## Dependence of the volume per atom of MnCoPdPt (Pmm2) on strain along [100] under uniaxial stress

Using PBE in VASP 6.6.1, we search for the strain along [100] under uniaxial stress at which MnCoPdPt (Pmm2) has a volume per atom of 13.88 Å³, to within 0.01 Å³. Calculations are available only at -1.5, -1, -0.5 and 0 %.

We begin at −0.5 %, which gives 13.92 Å³. It is known that stretching a crystal usually gives it more volume. As the result was too high, the search moved to −1 % and obtained 13.89 Å³. The result meets the target of 13.88 Å³ within the tolerance, ending the search after two runs.